Search for GaAlN2 (R-3m): at what biaxial strain in the (11-20) plane is the band gap equal to 2.141 eV, within 0.020 eV? Each run is a PBE calculation in VASP 6.6.1. Relaxation of the structures was done earlier, with PBEsol. Runs are available only at -1, 0, +1 and +2 %.

The first run is at 0 %. It gives 2.356 eV. The result is too high. One point does not give a direction. So the next run is at +2 %, giving 1.925 eV. A straight line through the last two runs reaches the target at about +1.0 %. The nearest setting available is +1 %. It gives 2.138 eV. That is close enough to 2.141 eV. Search done after three runs.